We look for the biaxial strain in the (10-10) plane that gives Zr (hcp) a maximum zone-centre phonon frequency without LO shift of 159.6 cm⁻¹, to within 2.0 cm⁻¹, using PBE in GPAW. We can run the calculations only at -3, -1.5, 0, +1.5 and +3 %.

First run at 0 %: 149.9 cm⁻¹. Too low so far, and the direction is unclear from a single run. We add a run at -1.5 %: 158.2 cm⁻¹. That is within the tolerance. The search takes two runs in total.